## Tuning the density of ZrMnO3 (R3c) by biaxial strain in the (0001) plane

Using MACE with MACE-MPA-0, runs at several values of the biaxial strain in the (0001) plane are made until the density of ZrMnO3 (R3c) is within 0.007 g/cm³ of 4.942 g/cm³. Runs are available only at the following settings: -3, -2, -1 and 0 %.

A first run at -1 % yields 4.985 g/cm³. Going to 0 % is the natural next step, because the value is too high and stretching a crystal usually lowers its density. The run at 0 % gives 4.939 g/cm³. The result lies within the tolerance, and the search is finished. An interpolation between the runs puts the point of exactly 4.942 g/cm³ at about -0.07 %.